At which pressure does the minimum direct gap of AlH3 (R-3c) come to 4.102 eV, within 0.060 eV? We answer this with r2SCAN calculations in GPAW. Calculations are available only at 0, 5, 10, 15 and 20 GPa.

Starting at 0 GPa, we obtain 3.149 eV. Because the first run, at the end of the range, produced a value below the target, the search continued on the only side left. The run at 5 GPa gave 3.783 eV. The last step went the right way, yet not far enough. A further run at 10 GPa gives 4.107 eV. This result lies within the tolerance, which ends the search after three runs. An interpolation between the runs puts the setting for exactly 4.102 eV at about 9.92 GPa.